# Selection from crystals of space group Amm2 for a given volume per atom

Looking among 11 crystals of space group Amm2 for a volume per atom of 9.754 Å³ within 0.300 Å³. Volume per atom is calculated for one candidate at a time, with MACE-MPA-0 in MACE. Candidates and their known mean atomic mass:

| candidate | mean atomic mass (u) |
|---|---|
| Hf3Ti3Al2Au | 103.3 |
| Na3TaNb2O9 | 38.6 |
| Ba2TiSnO6 | 53.7 |
| Ba2LaNbO6 | 60.2 |
| Ga3BP3N | 40.9 |
| WGeO5 | 48.1 |
| CoNiSi | 48.6 |
| Be3CdO4 | 25.4 |
| Hf3VCN3 | 80.1 |
| La3Rh3SnSb2 | 120.9 |
| Li6SbAs | 29.8 |

Earlier results for crystals of space group Amm2 show that those with a higher mean atomic mass mostly have a larger volume per atom. This guides the choice.

1. Beginning with Hf3Ti3Al2Au, the result is 18.744 Å³.
2. The result is too high, so Na3TaNb2O9 follows, its mean atomic mass lower at 38.6 u. Result 12.964 Å³.
3. This is too high, so a crystal with a lower mean atomic mass is taken next: Be3CdO4, whose mean atomic mass is 25.4 u. It gives 9.823 Å³.

This crystal lies within tolerance of the target, and the search is complete.